My target is a minimum direct gap of 3.20 eV for Li2O (antifluorite), with a tolerance of 0.03 eV. I vary the thickness of a film with (311) faces and calculate each setting with r2SCAN in the unnamed plane-wave code. For this question I am limited to the settings 5.5, 9.7, 13.8 and 18 Å, and I cannot place runs between them.

My first calculation was at 18 Å. The result is 3.31 eV.

Since the first value, taken at one end of the available settings, was too high, the remaining candidates all lie on a single side. Next comes 9.7 Å, and it gives 3.21 eV. This result lies within the tolerance, and I ended the search at this point.